Which of 12 crystals that contain sulfur attains a mean nearest-neighbour distance of 2.397 Å, within a tolerance of 0.010 Å? Candidates are calculated in turn, at the rev-vdW-DF2 level in VASP 6.6.1. The table below gives the mean atomic mass of each candidate, which is known in advance.

```
candidate           mean atomic mass (u)
HfPtSnS6 (Cm)                       76.1
WMoTeSe2S (P3m1)                    99.6
TaMoS4 (C2/m)                       67.5
Zr2PtS6 (P-31m)                     63.3
Zn2In2S5 (R3m)                      57.9
Co3Se2S (P4/nmm)                    61.1
Hf2W2Te6SeS (Pm)                   133.4
TiMoS4 (R3m)                        45.3
TaW2SnS8 (P3m1)                     77.0
PtSeS (P6_3mc)                     102.0
TiPt2Se3S3 (P3m1)                   85.7
Pb4Sb2Te2S5 (R-3m)                 114.4
```

For crystals that contain sulfur, previous results indicate that the mean nearest-neighbour distance tends to be larger when the mean atomic mass is higher. This tendency informs which candidate is tried.

First in line is Hf2W2Te6SeS, with a calculated mean nearest-neighbour distance of 2.672 Å. The value lies above the target, and WMoTeSe2S, whose mean atomic mass of 99.6 u is lower, is tried next. The result is 2.539 Å. A linear estimate places the target at a mean atomic mass of about 63.5 u, and the remaining candidate nearest to it is Zr2PtS6, whose mean atomic mass is 63.3 u. Its result is 2.472 Å. This is too high, so a crystal with a lower mean atomic mass is taken next: Zn2In2S5, whose mean atomic mass is 57.9 u. It gives 2.401 Å. As the value lies within the tolerance of the target, this crystal is the one sought, found after four runs.